# Selection of crystals of space group Pm-3m that contain oxygen with a given density

We search 12 crystals of space group Pm-3m that contain oxygen for a density of 7.936 g/cm³, within 0.400 g/cm³, calculating one candidate at a time with PBE in VASP 6.6.1.

The following table lists the mean atomic mass of each candidate, which is already available.

\begin{tabular}{lr}
\hline
candidate & mean atomic mass (u) \\
\hline
Ti4N3O & 31 \\
NaTa3O3 & 88 \\
Hf3OF3 & 87 \\
K3OF & 30 \\
Ta4O & 148 \\
Cs5O3 & 89 \\
Mg3SnO4 & 32 \\
Na3OF & 21 \\
Zr3SiO8 & 36 \\
Li3OF & 11 \\
Zn3PbO & 84 \\
TaAl3O & 56 \\
\hline
\end{tabular}

The choice is guided by earlier results for crystals of space group Pm-3m that contain oxygen, in which a higher mean atomic mass mostly coincides with a higher density.

A first calculation for TaAl3O gives 6.702 g/cm³.

The value is too low, so we turn to Zn3PbO, whose mean atomic mass is higher at 84 u. Its result is 8.064 g/cm³.

With a result inside the tolerance, this is the crystal sought, found after two runs.